The pressure is varied until the density of Tl6SbAsO6 (Cm), calculated with PBE in VASP, lies within 0.060 g/cm³ of 8.703 g/cm³. The choice is limited to 0, 1, 2 and 3 GPa, since runs are possible only there.

Starting at 0 GPa, the value is 7.748 g/cm³.

The value so far is too low. Since pressure raises the density, the next setting is 1 GPa, which gives 8.111 g/cm³.

By a straight line through the last two points the target lies at about 2.6 GPa. The run at 3 GPa, nearest to it, gives 8.973 g/cm³.

Through the last two results, a straight line meets the target at about 2.4 GPa, so the next run is at 2 GPa. It gives 8.666 g/cm³.

This is within the tolerance, so the search ends after four runs.